Search among crystals that contain bismuth for a target minimum direct gap

A crystal with a minimum direct gap of 1.739 eV, to within 0.060 eV, is to be found among 14 crystals that contain bismuth. Each candidate is calculated in turn with PBE in GPAW 26.7.0. All calculations were performed on structures previously relaxed with PBE+D3(BJ). For all candidates, the mean atomic mass is known beforehand. The values are listed below.

```
candidate           mean atomic mass (u)
ScBi2SbTe6 (Cm)                      135
Bi2S3 (C2/m)                         103
BiSbSe2I2 (Pmc2_1)                   124
InBiTeSe2 (R3m)                      122
BiSbTe2Se (R3m)                      133
NbBiC2 (R3m)                          81
BiSCl (Pnma)                          92
BiSbTeSe2 (R3m)                      123
BiSeCl (Pnma)                        108
Bi2Sb2Te2Se3S (Pm)                   119
BiSbSe2I2 (P2_1/m)                   124
Bi2S3 (R-3m)                         103
YBiO3 (Pmm2)                          69
Bi4TeSe4O (Cm)                       130
```

Among crystals that contain bismuth, a higher mean atomic mass has mostly been found together with a smaller minimum direct gap in earlier results, and the selection was guided accordingly. The calculation for the first candidate, BiSbTeSe2, yields 0.339 eV. The last value lies below the target. Moving to a lower mean atomic mass, YBiO3 (69 u) is calculated, and 1.731 eV is obtained. The target 1.739 eV is thereby met, so this crystal was taken as the one looked for.